### Screening crystals that contain zinc for a target Debye temperature

The aim of this numerical experiment is to find, among 12 crystals that contain zinc, one whose Debye temperature is 177.21 K within 9.00 K. The Debye temperature is calculated with MACE-MPA-0 in MACE, one candidate at a time. The following table lists the volume per atom of each candidate, as known from earlier calculations.

```
candidate           volume per atom (Å³)
ZnSiO3 (R-3c)                       11.2
ScTaZnRe (F-43m)                    16.4
MgSc4ZnS8 (F-43m)                   21.5
ZnSe (zinc blende)                  23.7
ZnCd3SeS3 (Amm2)                    25.6
MgZn3F8 (Immm)                      12.1
Zn2AgBO4 (I-42m)                    10.9
Zn2SiGeP4 (Pc)                      20.1
Mg3Zn2Se5 (Immm)                    20.2
MgZn3O4 (Pm-3m)                     10.1
Ca2Zn2CdO5 (R3m)                    15.6
Mg2ZnCdTe4 (R3m)                    33.8
```

Among crystals that contain zinc, a larger volume per atom has in earlier results mostly gone together with a lower Debye temperature. The search uses this to decide which candidate to try.

1. The search starts with Zn2SiGeP4, whose Debye temperature is calculated to be 402.77 K.
2. This is too high, so the next candidate should have a larger volume per atom. We choose Mg2ZnCdTe4, whose volume per atom is 33.8 Å³, and obtain 178.03 K.

With 178.03 K, Mg2ZnCdTe4 satisfies the target of 177.21 K, and the search ends after two runs.